At what strain along [001] under uniaxial stress does the transverse strain of Cd5SeS4 (Imm2) come to -0.5 %, within 0.1 %? This is answered by calculations with PET-MAD-S 1.6, carried out in UPET. The settings covered by the runs are -2.4, -1.2, +1.2 and +2.4 %. No other settings can be checked with this data.

Starting at -1.2 %, the calculation gives 0.6 %.

We know that a crystal that is stretched in one direction usually shrinks across it. With the value so far too high, the next run is placed at +2.4 %. It gives -1.0 %.

Following a straight line through the two most recent runs, the target would be met at roughly +1.3 %. At +1.2 %, the nearest setting, the result is -0.5 %.

This meets the target of -0.5 % within the tolerance. The search took three runs in total.